For HfSiO4 (P-6m2), runs with r2SCAN+rVV10 in VASP were used to locate the biaxial strain in the (0001) plane that gives a minimum direct gap of 5.163 eV ± 0.020 eV. Results exist for the settings -4.5, -3, -1.5 and 0 % only. Intermediate settings were not computed.

At −1.5 %, the initial calculation yields 5.082 eV. Being too low, the result calls for a second run. With no direction known from one run, −4.5 % is chosen, giving 4.721 eV.

As the previous step increased the distance from the target, the next run is at 0 %, on the opposite side. It yields 5.169 eV. With this result the target of 5.163 eV is met within the tolerance, and the search ends.